# A search over crystals of four elements for a target band gap

We have 10 crystals of four elements. We want one with a band gap of 0.82 eV, give or take 0.08 eV. Each candidate is calculated separately with revPBE in FLEUR. The structures were relaxed beforehand. That was done with PBEsol. Each candidate comes with a known mean atomic mass. The table shows these values.

| candidate | structure | mean atomic mass (u) |
|---|---|---|
| InGaZnO4 | R3m | 45 |
| SrCdAsBr | Pmm2 | 89 |
| ScAlB2N4 | P3m1 | 19 |
| LiAg2BrCl2 | P3m1 | 62 |
| MnFeCoNi5 | Pmm2 | 58 |
| Y3Sc2InN6 | P3m1 | 46 |
| CoNiPd2Ge2 | P-6m2 | 79 |
| ZrTi2NbSi4 | Cmmm | 49 |
| Sr2TiSnO6 | I4/m | 44 |
| CoNiPtRu | Pmmm | 103 |

Earlier results for crystals of four elements show a trend. Those with a higher mean atomic mass mostly have a smaller band gap. We use this to guide the choice. First up is MnFeCoNi5, which gives 0.00 eV. The value is below the target. Next comes a crystal with a lower mean atomic mass: Sr2TiSnO6, at 44 u. Its result is 3.13 eV. Draw a straight line through the last two results. It puts the target at a mean atomic mass of about 54 u. Of the crystals left, ZrTi2NbSi4 comes nearest, at 49 u. It gives 0.00 eV. Below target. We go to InGaZnO4, with its lower mean atomic mass of 45 u, and get 1.37 eV. Above target. We go to Y3Sc2InN6, with its higher mean atomic mass of 46 u, and get 0.53 eV. Look at the window first. By our rule and the results, the mean atomic mass we want sits between 45 u and 46 u. Now look at what is left to try. Nothing untried lands between those two values. The nearest result came from Y3Sc2InN6, with 0.53 eV.